## Screening crystals that contain cadmium for a wanted value of effective electron mass

I want to find, among 15 crystals that contain cadmium, one with an effective electron mass of 0.146 mₑ within 0.010 mₑ. Each candidate is calculated separately with PW91 in SIESTA.

Earlier calculations give the minimum direct gap of each candidate, as listed below.

| candidate | minimum direct gap (eV) |
|---|---|
| CdS (P6_3mc) | 1.2 |
| MgCd4Te2Se3 (R3m) | 0.4 |
| Cd4Te3Se (Cm) | 0.4 |
| Be4CdS5 (R3m) | 1.9 |
| Cd7SeS6 (R3m) | 0.8 |
| CdZnS2 (P3m1) | 1.4 |
| CsRbCd2F6 (Fm-3m) | 3.3 |
| MgCd3Se2S2 (Cm) | 1.1 |
| MgZn3Cd2O6 (Cm) | 0.7 |
| Zn3CdO4 (Cm) | 0.4 |
| Mg4CdS5 (R3m) | 2.3 |
| Mg2Zn2CdO5 (R3m) | 0.9 |
| MgCd4SeS4 (R3m) | 0.9 |
| Mg3CdO4 (P3m1) | 1.2 |
| Cd6SeS5 (P3m1) | 0.9 |

Earlier results for crystals that contain cadmium show that those with a larger minimum direct gap mostly have a larger effective electron mass. I use this to choose the next candidate.

I start with Cd4Te3Se, whose effective electron mass comes out as 0.052 mₑ.

The result is below the target. Next I try Mg2Zn2CdO5, whose minimum direct gap is larger (0.9 eV), and obtain 0.201 mₑ.

I draw a straight line through the last two results. It meets the target at a minimum direct gap near 0.7 eV, so I take MgZn3Cd2O6, with 0.7 eV, and get 0.138 mₑ.

This crystal is the answer, and I need no further candidates.